# Finding the biaxial strain in the (0001) plane for a target mean nearest-neighbour distance in GaAlAs2 (P3m1)

The goal is a mean nearest-neighbour distance of 2.4970 Å for GaAlAs2 (P3m1), within 0.0010 Å. The setting varied is the biaxial strain in the (0001) plane. Calculations use PBE in VASP. Only the settings 0, +1.2, +2.4 and +3.6 % are available for runs.

At 0 %, the first run gives 2.4826 Å.

The current value is too low. It is known that stretching a crystal usually moves its atoms apart. The search therefore moves to +2.4 %, which gives 2.4999 Å.

The target lies between the results at 0 % and +2.4 %. The next run is at +1.2 %, between these two settings. It gives 2.4968 Å.

This meets the tolerance. The workflow ends the search.